To find the strain along [0001] under uniaxial stress for which the Fermi velocity of In2CO (R-3m) is 4.75 ×10⁵ m/s (within 0.01 ×10⁵ m/s), I ran a series of PBE calculations in Quantum ESPRESSO 7.5. Only -2.4, -1.6, -0.8 and 0 % can be used as settings.

At 0 %, the first calculation yields 4.80 ×10⁵ m/s.

First run: an extreme setting, and the value is too high. There is nothing further out in that direction, so the search moves the other way. -1.6 % gives 4.75 ×10⁵ m/s.

This is within the tolerance of the target, so I stopped the search here.